Goal: an ionisation energy of 6.348 eV for Hf3Se5S (single layer), within 0.010 eV, by adjusting the biaxial strain in its plane. All runs use HSE06@PBE in GPAW. Before these calculations, I relaxed the crystal structures with PBE. Calculations can be run at 0, +0.8, +1.6 and +2.4 %, but not at values in between or beyond these.

At 0 %, the first calculation yields 6.126 eV. Run one was made at the extreme setting and fell short of the target. With the remaining settings all on one side, +1.6 % came next. Its result was 6.280 eV. A linear estimate from the last two runs puts the target near +2.31 %, so I run at +2.4 %, the closest setting available. It gives 6.349 eV. This result is close enough to the target of 6.348 eV, and I end the search after three runs.